We sought the shear strain between [1-100] and [11-20] at which AlGaSbAs (R3m) had a minimum direct gap of 0.36 eV, within 0.01 eV, and answered the question with PBE in Quantum ESPRESSO 7.5. The crystal structures had been relaxed beforehand with PBEsol. Calculations could be performed at 0, +1.5, +3 and +4.5 %, and at these settings alone.

The search began at +4.5 %, where the value came out at 0.22 eV. A value that was too low came from the first run, which had used the outermost setting. This left settings on a single side, and the run with +1.5 % that came next gave 0.36 eV. It fell within the tolerance, so the search stopped at this point.